Matching a set minimum optical phonon frequency among crystals of two elements

The question is which of 10 crystals of two elements reaches a minimum optical phonon frequency of 56.07 cm⁻¹, within 7.00 cm⁻¹. Candidates are calculated one after another using TPSS in VASP 6.6.1.

Known volume per atom of the candidates, taken from earlier calculations:

```
candidate             volume per atom (Å³)
Hg2Sn (antifluorite)                28.467
GaN (wurtzite)                      11.609
LaSn3 (Cu3Au type)                  27.240
CdSe (wurtzite)                     29.781
Mg2Si (antifluorite)                21.394
CdTe (wurtzite)                     36.143
Mg2Sn (antifluorite)                25.982
Mg2Ge (antifluorite)                21.677
CrSi2 (P6_422)                      11.593
GeO2 (rutile)                        9.750
```

For crystals of two elements, earlier calculations found a lower minimum optical phonon frequency mostly where the volume per atom is larger. The next candidate is picked on that basis.

First candidate: Mg2Si, with a minimum optical phonon frequency of 257.02 cm⁻¹.

That is too high, so the next candidate should have a larger volume per atom: CdTe, with 36.143 Å³, which gives 29.06 cm⁻¹.

That is below the target, so the next candidate should have a smaller volume per atom: CdSe, whose volume per atom is 29.781 Å³. It gives 35.04 cm⁻¹.

To raise the result, the next crystal has a smaller volume per atom: LaSn3, at 27.240 Å³. Its calculation gives 61.24 cm⁻¹.

That matches the target of 56.07 cm⁻¹ within the tolerance. Search done after four runs.